We want the biaxial strain in the (100) plane that brings the in-plane stress of Sr2CuWO6 (I4/m) to 3.32 GPa, allowing 0.30 GPa either way. Calculations with PBEsol in CP2K settle this. The settings we can compute are limited to -1.5, -0.75, +0.75 and +1.5 %.

The first run, at −0.75 %, gives −1.75 GPa. The value so far is too low. Since more stretching needs more tensile stress, the next setting to try is +1.5 %, which gave 3.27 GPa. That is inside the tolerance for a target of 3.32 GPa, so we stop after two runs.